Candidates: 12 crystals that contain germanium. Wanted: a volume per atom of 15.21 Å³, tolerance 0.50 Å³. The volume per atom is computed candidate by candidate with PBE+U in VASP.

Already available for all candidates: the mean atomic mass.

| candidate | structure | mean atomic mass (u) |
|---|---|---|
| EuNiPt2Ge2 | P6_3/mmc | 124.3 |
| Hf3GeO8 | Pm-3m | 61.3 |
| GeCO4 | F-43m | 24.8 |
| Sr8VGe2O14 | C2 | 44.8 |
| Mn3FeGe2O8 | Imma | 35.3 |
| Sr2Eu3Ge10 | P-3m1 | 90.5 |
| MgFeGeO4 | Pnma | 31.0 |
| La2Cr2GeO9 | C2/m | 42.7 |
| EuCu2GeSe4 | P3_121 | 83.4 |
| EuSi2Ge4 | Cmcm | 71.2 |
| K2FeGe2O6 | C222_1 | 34.1 |
| Ca2MnGeO5 | Cm | 32.0 |

For crystals that contain germanium, earlier results link mean atomic mass and volume per atom. A higher mean atomic mass mostly means a larger volume per atom. The next candidate is chosen on that basis.

Starting candidate: Sr2Eu3Ge10, with 25.50 Å³.

Too high. So the next pick has a lower mean atomic mass. MgFeGeO4, with 31.0 u, gives 11.68 Å³.

By a straight line through the last two points, the target lies at a mean atomic mass of about 46.2 u. The next pick is Sr8VGe2O14 (44.8 u), which gives 15.49 Å³.

This is the crystal the search was for. The search ends.